## Strain along [0001] under uniaxial stress as a control parameter for the band gap of Ga3AsP2 (P3m1)

This section determines the strain along [0001] under uniaxial stress at which the band gap of Ga3AsP2 (P3m1) equals 1.99 eV to within 0.01 eV, using HSE06@PBE calculations in GPAW. The crystal structures used here had previously been relaxed with LDA. The available runs are restricted to 0, +0.75, +1.5 and +2.25 %, and no intermediate settings can be computed.

The initial run is made at 0 % and yields 2.02 eV.

The search began at an extreme of the available settings. The value obtained there was too high, which leaves only settings on one side. Of these, +1.5 % is taken next and gives 1.95 eV.

From a linear estimate based on the last two runs, the target lies at about +0.64 %. The next run is therefore made at +0.75 %, the nearest available setting, and gives 1.99 eV.

The result is within the tolerance, so the search is complete after three runs.